The question is at which biaxial strain in the (001) plane the density of CoCu5Pt (Cm) reaches 11.307 g/cm³, within 0.020 g/cm³. Calculations with PBEsol in the unnamed plane-wave code answer it. Calculations are available only at -1, 0, +1 and +2 %.

The initial run at 0 % yields 11.442 g/cm³. It is known that stretching a crystal usually lowers its density. As the current value is too high, the next run uses +2 % and gives 11.183 g/cm³.

A linear estimate from the last two runs puts the target near +1.0 %. The closest setting available is +1 %, which gives 11.315 g/cm³. This falls within the tolerance, which concludes the search.